For NiAu2O4 (I4_1/a), the biaxial strain in the (001) plane is sought that yields a mean nearest-neighbour distance of 1.9242 Å, with a tolerance of 0.0008 Å. Answers are obtained from PBE calculations carried out with VASP. In the present work, only the settings -1, -0.5, 0, +0.5 and +1 % were accessible to calculation.

An initial calculation at 0 % yields 1.9326 Å. The value obtained so far is too high. Since stretching a crystal usually moves its atoms apart, the next run used -1 %, which gave 1.9245 Å. The result agrees with the target of 1.9242 Å within the tolerance, which concludes the search.